Among 12 crystals that contain platinum, the one with a minimum direct gap of 3.2 eV, within 0.1 eV, was sought. The minimum direct gap was calculated for one candidate at a time with HSE06@PBE in GPAW. The crystal structures had previously been relaxed with PBE+D3(BJ).

The following table gives the known mean atomic mass of every candidate.

```
candidate         mean atomic mass (u)
PtSnSeS3 (Pm)                       81
Hf2PtSnS8 (P2/m)                    77
HfPtS4 (C2/m)                       84
ZrPtS4 (P3m1)                       69
CdPtF6 (R-3m)                       53
ZrPtS4 (P2/c)                       69
HfPt2S6 (C2/m)                      85
CdPtBr6 (R-3m)                      98
PtSnSe2S2 (P2/m)                    89
CdPtCl6 (R-3m)                      65
ZrPtP2Br2 (Pm)                      85
HfPtSe4 (C2/m)                     115
```

The selection was guided by earlier results for crystals that contain platinum, in which a higher mean atomic mass is mostly accompanied by a smaller minimum direct gap.

1. The calculation for ZrPtS4 (P2/c), taken first, gave 1.6 eV.
2. A crystal with a lower mean atomic mass was needed after this low value, and CdPtF6, at 53 u, was calculated, giving 4.5 eV.
3. By a linear estimate from the two latest results, the target corresponds to a mean atomic mass of about 60 u. The closest remaining candidate, CdPtCl6 at 65 u, yielded 3.2 eV.

This crystal is thus the one that was looked for, and no further candidates were calculated.